For InAlN2 (Pmn2_1), the pressure required for a band gap of 1.11 eV within 0.01 eV is located by successive PBE runs in VASP. Calculations are available only at the following settings: 0, 1.5, 3, 4.5 and 6 GPa.

Starting at 0 GPa, the calculation returns 0.98 eV.
With the first result, obtained at the end of the range, lying below the target, the remaining candidates all lie on one side. 3 GPa follows and yields 1.05 eV.
From a straight line through the last two runs, the target lies at about 5.6 GPa. The run at 6 GPa, the closest available setting, gives 1.11 eV.
As this is within tolerance of the target value, no further runs are needed.

The runs, in chronological order, are summarized in the following table.

<table>
<tr><th>pressure (GPa)</th><th>band gap (eV)</th></tr>
<tr><td>0</td><td>0.98</td></tr>
<tr><td>3</td><td>1.05</td></tr>
<tr><td>6</td><td>1.11</td></tr>
</table>